Which of 11 crystals that contain tin has a Young's modulus of 58.60 GPa, within 5.00 GPa? Candidates are calculated one after another with MACE-MPA-0, run in MACE.

The candidates and their formation energy, taken from earlier calculations:

```
candidate           formation energy (eV/atom)
Sn2PbO4 (P4_2/mbc)                       −1.28
Li4SnO4 (Cmcm)                           −1.97
Ni3Ag3Sn2 (Amm2)                          0.05
HfSn3Se2S6 (Cm)                          −0.65
ZrHf2Sn3N8 (P1)                          −0.58
Ge7Sn2C3 (P3m1)                           0.50
AuSn3 (Cu3Au type)                        0.03
ZrHfSiSnO8 (I-4m2)                       −2.86
AgAu2Sn3 (P-6m2)                         −0.12
CdSn2O5 (Cmcm)                           −1.62
Si3SnO8 (P2)                             −2.41
```

Among crystals that contain tin, a higher formation energy has mostly gone with a lower Young's modulus in earlier results. The choice is guided by this. AgAu2Sn3 is calculated first. Its Young's modulus comes out as 35.20 GPa. Since the last value falls short of the target, a candidate with a lower formation energy is chosen. ZrHf2Sn3N8 (−0.58 eV/atom) gives 59.52 GPa. This crystal meets the target. The search was completed in two runs.